# ZrSn3S8 (single layer) with the biaxial strain in its plane varied to match a required effective hole mass

Using PBE in CP2K, we searched for the biaxial strain in its plane at which the effective hole mass of ZrSn3S8 (single layer) equalled 0.367 mₑ within 0.005 mₑ. Runs could be carried out only at -2.4, -1.2, 0, +1.2 and +2.4 %, so the search was restricted to these settings.

We began at 0 % and obtained 0.378 mₑ.

As the first value was too high and its trend unknown, a second run was made at +1.2 %, which gave 0.392 mₑ.

Treating the last two results as lying on a straight line gave an estimate of about -0.9 %, so the next run was made at -1.2 %, yielding 0.364 mₑ.

The result was close enough to 0.367 mₑ, within the tolerance, and the search stopped here.